Which of 13 crystals of space group P6/mmm has a volume per atom of 19.10 Å³, within 0.40 Å³? The volume per atom is calculated for one candidate at a time, with r2SCAN in the unnamed plane-wave code. The mean atomic mass is known for all candidates. It is listed below.

| candidate | mean atomic mass (u) |
|---|---|
| InNi | 86.8 |
| NbC2 | 39.0 |
| InFe | 85.3 |
| LaPd2Ge3 | 94.9 |
| LaCd2 | 121.2 |
| RhPb | 155.1 |
| SrCu5 | 67.6 |
| In2Ni3Ag | 85.6 |
| FeSb | 88.8 |
| CaZn5 | 61.2 |
| LaIr5 | 183.3 |
| Mn3Ge2Sn | 71.5 |
| Sc | 45.0 |

Among crystals of space group P6/mmm, a higher mean atomic mass mostly goes with a larger volume per atom. This follows from earlier results and guides the search.

1. For In2Ni3Ag, the first candidate, the calculated volume per atom is 16.68 Å³.
2. The result is below the target. The next choice is LaCd2, with a higher mean atomic mass of 121.2 u. It gives 26.80 Å³.
3. A straight line through the last two results puts the target at a mean atomic mass of about 94.1 u. Of the candidates left, LaPd2Ge3 comes nearest, with 94.9 u. It gives 18.97 Å³.

This crystal meets the target. The search took three runs.